At what biaxial strain in the (001) plane does the mean nearest-neighbour distance of MgSiO3 (C2/m) reach 1.768 Å, to within 0.001 Å? In this example we answer that question with rigid-ion Morse calculations in LAMMPS 22 Jul 2025. Only the following settings are available for the runs: -1, 0, +1 and +2 %.

Starting at +1 %, we obtain 1.762 Å.

At the moment the value is too low. It helps to recall that stretching a crystal usually moves its atoms apart. Following this, we choose +2 %, and the result is 1.768 Å.

That falls within the tolerance, and the search is complete.